This search runs through 14 crystals that contain sulfur, one PET-OMat-S+D3(BJ) calculation in UPET at a time, until a mean nearest-neighbour distance of 2.412 Å, within 0.010 Å, turns up. The following table gives the known mean atomic mass of each candidate.

```
candidate,structure,mean atomic mass (u)
Sn5Se7S3,Cm,82.84
Hf2Se3S,P3m1,104.33
Ga2SeS,P-6m2,62.62
BiSbTe2S,Cm,123.60
WMo2Te2Se2S2,P3m1,94.78
InCuSeS,P1,72.35
Hf2SeS3,P3m1,88.69
Li2S,antifluorite,15.31
Sn3Se2S4,Cm,71.37
GaIn7S8,Cm,70.62
In8Te2Se3S3,Cm,94.18
Cd2SO,P3m1,68.22
Ga8Te2Se3S3,P3m1,71.63
W2Se3S,P-3m1,106.11
```

Earlier data on crystals that contain sulfur suggest that the mean atomic mass and the mean nearest-neighbour distance rise together: a higher mean atomic mass mostly comes with a larger mean nearest-neighbour distance. The choice of candidates follows this. First up is Sn5Se7S3, yielding 2.664 Å. To bring the value down, we try Li2S, with a mean atomic mass of 15.31 u, which is lower. It returns 2.407 Å. That matches the target of 2.412 Å, and the search ends after two runs.